The aim is to find the share of Hf replaced by Zr for which Hf2S (P6_3/mmc) has a lattice parameter a of 3.371 Å, with a tolerance of 0.003 Å. Each run is a calculation with PBEsol in VASP. Calculations are available only at the following settings: 0, 37.5, 50, 87.5 and 100 %.

At 100 %, the first run gives 3.402 Å. With the first run at the edge of the range and its value too high, there is just one direction left. We continue with 87.5 % and obtain 3.395 Å. Drawing a straight line through the last two results, we expect the target at about 45 %. The run at 50 %, the nearest setting we can use, gives 3.371 Å. This meets the target within the tolerance. In total the search took three runs.

Here are all the runs from this section, in the order they were made.

```
share replaced (%)  a (Å)
100                 3.402
87.5                3.395
50                  3.371
```